For 14 crystals of space group Cm I look for a longitudinal speed of sound of 5.73 km/s, allowing 0.20 km/s. The longitudinal speed of sound is calculated in UPET 0.3.1 with PET-OMat-S, one candidate after another. I list the mean nearest-neighbour distance of each candidate as found in earlier calculations.

| candidate | mean nearest-neighbour distance (Å) |
|---|---|
| Ta2W4CN5 | 2.197 |
| Al4Ga4AsN7 | 1.943 |
| Sr2Mg3CdBi2Sb2 | 3.026 |
| CoNi2PdSi8 | 2.340 |
| NiPt3Si4 | 2.376 |
| Li4SiGeSe6 | 2.388 |
| Cd6Te5Se | 2.808 |
| In3SbAsP | 2.656 |
| Si2Ge7Sn3 | 2.522 |
| Al2In3As4P | 2.501 |
| Zr7HfC3N5 | 2.294 |
| Al2Ga3Sb2As2P | 2.495 |
| ZrTi3CrN5 | 2.074 |
| Zn2Pb3Se2S3 | 2.513 |

The choice is guided by a trend seen earlier for crystals of space group Cm. Where the mean nearest-neighbour distance is larger, the longitudinal speed of sound is mostly lower.

A first calculation, for In3SbAsP, gives a longitudinal speed of sound of 3.91 km/s.

Too low. I therefore pick NiPt3Si4, whose mean nearest-neighbour distance is smaller at 2.376 Å, and obtain 4.88 km/s.

The linear estimate through the last two points is a mean nearest-neighbour distance of 2.131 Å. The nearest candidate still open is ZrTi3CrN5, with 2.074 Å. The result is 8.40 km/s.

Drawing a straight line through the two latest results, I expect the target at a mean nearest-neighbour distance of roughly 2.303 Å. Among those left, Zr7HfC3N5, at 2.294 Å, is nearest, and I obtain 7.54 km/s.

Since the result lies above the target, I choose a candidate with a larger mean nearest-neighbour distance. It is CoNi2PdSi8 (2.340 Å), and the result is 6.17 km/s.

After five runs, I have not found a suitable crystal. The results and the search rule place the mean nearest-neighbour distance of the wanted crystal between 2.340 Å and 2.376 Å, and no candidate left untried lies in that interval. The nearest value I obtained was 6.17 km/s, for CoNi2PdSi8.